For LuH3O3 (P6_3), we search for the biaxial strain in the (11-20) plane that gives a band gap of 3.877 eV within 0.010 eV, using PBEsol in ABINIT. A run is possible at -3, -1.5, 0, +1.5 and +3 %, and at no setting in between or beyond.

The first run, at 0 %, gives 3.822 eV. Too low, but one run leaves the direction unknown. We therefore run at +1.5 %, which yields 3.761 eV. From a linear estimate through the last two points, the target lies near −1.4 %. We take −1.5 %, the nearest setting, and get 3.880 eV. The result is close enough to the target, and no further run is needed.